### Finding a crystal with a chosen density of states near the Fermi level among crystals that contain strontium

Which of 9 crystals that contain strontium has a density of states near the Fermi level of 0.38 states/eV per atom, to within 0.01 states/eV per atom? We calculate the density of states near the Fermi level for one candidate at a time, using optB88-vdW in VASP. The crystal structures used here had been relaxed beforehand with another method, r2SCAN.

The table below gives the mean atomic mass of each candidate, which is known in advance.

```
candidate,structure,mean atomic mass (u)
SrMnAgAs2,I-4m2,80.05
SrMnAuAs2,I-4m2,97.87
Sr2CuWO6,I4/m,51.86
SrCu2O3,Cmmm,43.78
SrCaCd4Sb4,C2/m,106.44
SrMnNiAs2,I-4m2,70.22
SrMnCuAs2,I-4m2,71.19
SrHfTi2O6,P4/mmm,45.78
SrRuO3,I4/mcm,47.34
```

For crystals that contain strontium, earlier results indicate that mean atomic mass and density of states near the Fermi level mostly run against each other. A higher mean atomic mass tends to mean a smaller value of density of states near the Fermi level, and we let this steer the search.

1. The search opens with SrMnNiAs2, whose density of states near the Fermi level is 0.57 states/eV per atom.
2. The value lies above the target, so the next candidate should have a higher mean atomic mass. We take SrMnAuAs2, with 97.87 u, and obtain 0.26 states/eV per atom.
3. The straight line through the two latest results meets the target at a mean atomic mass of about 87.17 u. Among the remaining crystals SrMnAgAs2, with 80.05 u, is closest, and its result is 0.27 states/eV per atom.
4. That falls short, so we pick a candidate with a lower mean atomic mass, namely SrMnCuAs2 (71.19 u), which yields 0.38 states/eV per atom.

This crystal is therefore the one we were looking for.